Which thickness of a film with (0001) faces gives Ti (P6/mmm) a density of states near the Fermi level of 1.262 states/eV per atom, within 0.020 states/eV per atom? Runs with PBEsol in CP2K are used to find it. Runs are available only at 4.7, 7.5, 10.4 and 13.2 Å.

At 4.7 Å, the first run gives 1.639 states/eV per atom.

The starting setting was the most extreme one available. Its value exceeded the target. Settings on the far side do not exist, so the search moved the other way. With 7.5 Å, the value is 1.543 states/eV per atom.

The step went the right way. It did not reach the target, so 13.2 Å is next. It gives 1.270 states/eV per atom.

The target of 1.262 states/eV per atom is reached within the tolerance. The search ends here after three runs.